Screening crystals of four elements by minimum direct gap

This part records a search among 11 crystals of four elements for a minimum direct gap of 1.9 eV, within 0.2 eV. Each candidate was calculated on its own with HSE06 in VASP. The structures used here had already been relaxed with PBEsol. I already had the mean atomic mass of each candidate. The list follows.

```
candidate	mean atomic mass (u)
HgPbTeSe (R3m)	154
Mg3Hg2SeS4 (R3m)	68
GeSn2Te2S (P3m1)	100
Sc3Al2BN6 (C2/m)	24
Al3In2As4P (Imm2)	64
Li5PS4Cl2 (Amm2)	22
ZrTi2Pb3O9 (Pmm2)	64
Li2TiWO6 (P4/m)	34
ZrHfSi2O8 (I-4)	38
Hf2TiSiO8 (I-4m2)	47
Mg5ZnSeS5 (P2)	36
```

Among crystals of four elements, the earlier calculations mostly pair a higher mean atomic mass with a smaller minimum direct gap. I applied this rule only to crystals of four elements when choosing the next candidate. I calculated Li2TiWO6 first. The result was 3.2 eV. That is too high, so I moved to a crystal with a higher mean atomic mass: Al3In2As4P, at 64 u. It gave 1.9 eV. The value is close enough to 1.9 eV, so this crystal is the one I wanted, found after two runs.